At which share of Ta replaced by Sb does the mean nearest-neighbour distance of NaTaO3 (Pnma) reach 2.061 Å, within 0.001 Å? To answer this I ran calculations with r2SCAN in VASP 6.6.1. Only the settings 0, 25, 50, 75 and 100 % can be run, and no values in between.

At 25 %, the first calculation gave 2.055 Å. The result is too low, but a single run cannot indicate the direction. A second run at 75 % gave 2.042 Å. A linear estimate based on the last two runs gives about 2 %, so I took the nearest available setting, 0 %. It gave 2.061 Å. With this result the target is met within the tolerance, after three runs.

For completeness, the table below gives every run, in the order in which it was carried out.

\begin{tabular}{lr}
\hline
share replaced (\%) & mean nearest-neighbour distance (Å) \\
\hline
25 & 2.055 \\
75 & 2.042 \\
0 & 2.061 \\
\hline
\end{tabular}